Objective: identify which of 12 crystals that contain lanthanum has a band gap of 4.01 eV, within 0.20 eV. The band gap is calculated for one candidate at a time with vdW-DF-cx in SIESTA. Structures used in these calculations had been relaxed with PBEsol.

For guidance, the previously known mean atomic mass of each candidate is listed.

| candidate | structure | mean atomic mass (u) |
|---|---|---|
| LaRu2P2 | I4/mmm | 80.6 |
| La2MgMnO6 | R-3 | 45.3 |
| LaLuSi2O7 | C2 | 43.8 |
| LaYAl2O6 | I-42m | 37.8 |
| La2S2O | Pnma | 71.6 |
| LaScSi2O7 | C2 | 32.0 |
| La4Pb3 | I-43d | 168.2 |
| La2ScAlO6 | I4/m | 44.6 |
| LaRu3B2 | P6/mmm | 77.3 |
| La2ScAlO6 | P4/mbm | 44.6 |
| KLaRu2O6 | P4/mmm | 47.6 |
| La2Mn2O7 | Fd-3m | 45.4 |

In earlier results for crystals that contain lanthanum, crystals with a higher mean atomic mass mostly had a smaller band gap, and this is used to direct the search. The search begins with KLaRu2O6, which gives 0.00 eV. The value is too low. LaScSi2O7, with its lower mean atomic mass of 32.0 u, is calculated next and yields 4.71 eV. From a linear estimate, the target corresponds to a mean atomic mass near 34.3 u. LaYAl2O6, with 37.8 u, is the nearest remaining choice and gives 3.64 eV. Search terminated without result. From the results so far and the search rule, the sought crystal should have a mean atomic mass between 32.0 u and 37.8 u. None of the untried candidates falls in this interval. Closest value obtained: 3.64 eV, for LaYAl2O6.